### A crystal with a chosen density among crystals of four elements

Which of 11 crystals of four elements has a density of 11.09 g/cm³, within 0.30 g/cm³? Each candidate is calculated in turn. The calculations use PBE in the unnamed plane-wave code. The table below gives the known mean atomic mass of each candidate.

```
candidate    structure  mean atomic mass (u)
MgHgTeSe          P3m1                 107.9
ScAgSO           I-4m2                  50.2
SrLaPd4Ge4        Pmmn                  94.3
Zr3HfIn6Au6      I-42m                 145.2
Mg7HgSe2S6          Cm                  45.1
Ni5Pd2IrSi8         Pm                  57.7
TiTaV2C4          P2/m                  47.3
NiPd2IrGe2      P2_1/m                 101.5
NiPtRu3Si5        P4mm                  69.7
Na2Li2AsBr         R3m                  35.8
Ta2VMoO8            Cm                  53.1
```

Among crystals of four elements, a higher mean atomic mass mostly goes with a higher density. Earlier results show this. The choice of candidate follows from it.

The first candidate is Ta2VMoO8. Its density comes out at 6.66 g/cm³. The result is below the target. So a crystal with a higher mean atomic mass comes next: NiPd2IrGe2, at 101.5 u. It yields 11.28 g/cm³. That is the crystal looked for. No further candidates are needed.